We search 13 crystals with the zinc-blende structure for a minimum direct gap of 2.97 eV, within 0.30 eV, calculating one candidate after another with G0W0@PBE as implemented in ABINIT. The geometries were taken from an earlier relaxation carried out with PBE. For guidance, the table below gives the known mean atomic mass of every candidate.

| candidate | mean atomic mass (u) |
|---|---|
| RbF | 52.23 |
| GeC | 42.32 |
| BP | 20.89 |
| CuBr | 71.72 |
| ZnTe | 96.49 |
| TlCl | 119.91 |
| BAs | 42.87 |
| MgTe | 75.95 |
| BN | 12.41 |
| KCl | 37.27 |
| ZnS | 48.72 |
| ZnSe | 72.18 |
| BSb | 66.28 |

Earlier work on crystals with the zinc-blende structure suggests a helpful rule for them: where the mean atomic mass is higher, the minimum direct gap is mostly smaller. This guides the choice.

Our first calculation, for CuBr, yields 0.96 eV. With the result below the target, we try RbF, whose mean atomic mass of 52.23 u is lower. Its result is 8.41 eV. The last two results, joined by a straight line, suggest a mean atomic mass of about 66.46 u. The closest remaining match is BSb, with 66.28 u, giving 3.02 eV. So this crystal is the one sought, found in three runs.